Using r2SCAN in VASP, I looked for the biaxial strain in the (001) plane at which the in-plane stress of Al3InBi3As (Cm) equals 1.445 GPa to within 0.200 GPa. Only the following settings could be computed: -2.4, -1.2, +1.2 and +2.4 %.

I started at +2.4 % and got 1.850 GPa. So far the value was too high. It is well established that more stretching needs more tensile stress, so the next setting to try was −1.2 %, and it gave −1.036 GPa.

The target falls somewhere between −1.2 % and +2.4 %. At +1.2 %, between the two, I get 0.973 GPa. No available setting meets the target of 1.445 GPa within the tolerance. It sits between the results for +1.2 % and +2.4 %, which are neighbours, and the nearer one is +2.4 % at 1.850 GPa. Interpolating linearly between the two puts the target at about +1.8 %.